I wanted to find the biaxial strain in the (010) plane at which BaPb2As2O8 (P1) has a minimum direct gap of 3.802 eV (tolerance 0.009 eV), so I ran GPAW 26.7.0 with RPBE at several settings. The crystal structures I started from were relaxed with PBEsol. I can't choose the setting freely. The runs can be done at -2, -1, 0, +1 and +2 % and at no other values.

I began with −2 %, which gave 3.833 eV. The value from my first run was too high, and that run had used the last setting available in that direction. That left one side only, so I tried 0 % and got 3.745 eV. A linear estimate from the two latest runs gives about −1.3 %. The nearest available setting is −1 %, and there the result was 3.803 eV. That falls within the tolerance, so I did not need further runs. It took three runs in all.